This search looks for a crystal among 12 point defects in crystals that contain indium whose change in volume per atom comes to -1.82 %, to within 0.20 %. Each is calculated in turn with PBE+D3(BJ) in Quantum ESPRESSO 7.5. Distance to the site's neighbours of the candidates, from earlier calculations:

| candidate | crystal structure | defect | mean distance to neighbours (Å) |
|---|---|---|---|
| InSe | R3m | Zn-doped, cell of 28 atoms | 2.5145 |
| Ga6In2Se5S3 | P3m1 | 16.7% Cd | 2.6235 |
| In4Te2SeS | P3m1 | Br-doped, cell of 32 atoms | 2.8693 |
| GaIn3TeSe3 | P3m1 | 16.7% As | 2.6066 |
| GaInSe2 | P6_3mc | 25% P, −1.5% biaxial strain in the (0001) plane | 2.3030 |
| GaIn3Te2Se2 | P3m1 | As-doped, cell of 32 atoms | 2.5230 |
| Ga3InSe2S2 | P3m1 | 25% Br | 2.7597 |
| Ga3InTe4 | P3m1 | 25% P | 2.3980 |
| GaInSeS | P3m1 | 25% Sb | 2.7599 |
| GaIn3Se2S2 | P3m1 | 12.5% Cl, −3% biaxial strain in the (0001) plane | 2.5890 |
| In8Te2Se3S3 | P3m1 | 4.17% Pb | 2.8710 |
| InTe | P6_3/mmc | Cd-doped, −1.2% biaxial strain in the (0001) plane, cell of 32 atoms | 2.8007 |

The choice follows a trend seen before in point defects in crystals that contain indium. A larger distance to the site's neighbours there mostly means a larger change in volume per atom.

Starting point GaIn3TeSe3 with 16.7% As, result -0.68 %. The result is above target, so As-doped GaIn3Te2Se2, with a smaller distance to the site's neighbours of 2.5230 Å, is next. It gives -1.23 %. From a linear estimate, the target lies at a distance to the site's neighbours of about 2.4333 Å. Ga3InTe4 with 25% P has 2.3980 Å and yields -8.91 %. Line through the last two results: distance to the site's neighbours ≈ 2.5134 Å. Nearest candidate left is Zn-doped InSe at 2.5145 Å. It gives -1.84 %. The result is close enough to -1.82 %, so this crystal is the one. Search finished.